Using VASP with PBE+U, volume per atom is calculated candidate by candidate to find which of 11 crystals of space group C2/m reaches 12.0 Å³ within 0.2 Å³.

For every candidate, mean atomic mass is known in advance:

| candidate | mean atomic mass (u) |
|---|---|
| BaPr2Mn3O9 | 48.53 |
| K3Mn2SbO6 | 37.08 |
| Gd2Tb6Ir5C12 | 94.93 |
| V6Ag3O13 | 38.06 |
| EuZn4Be4Al4 | 42.88 |
| KLi7Mn2O6 | 18.35 |
| Fe7IrO12 | 38.76 |
| Li6Mn2O7 | 17.57 |
| EuGd2Pd9As6 | 104.10 |
| VWBiO6 | 59.97 |
| Rb2Nb4Cr2O13 | 40.69 |

Earlier results for crystals of space group C2/m indicate that those with a higher mean atomic mass mostly have a larger volume per atom, which is used to guide the search.

We begin with Li6Mn2O7, obtaining 8.8 Å³. Next is BaPr2Mn3O9, whose mean atomic mass of 48.53 u is higher. Its result is 12.3 Å³. Linear estimation from the latest pair suggests a mean atomic mass near 45.88 u, so EuZn4Be4Al4 (42.88 u) is next, yielding 15.5 Å³. This departure for EuZn4Be4Al4 shows that mean atomic mass does not fully determine the outcome. We continue with the remaining candidates. Next is KLi7Mn2O6, whose mean atomic mass of 18.35 u is lower. Its result is 12.0 Å³. With this, the crystal sought is found after four runs.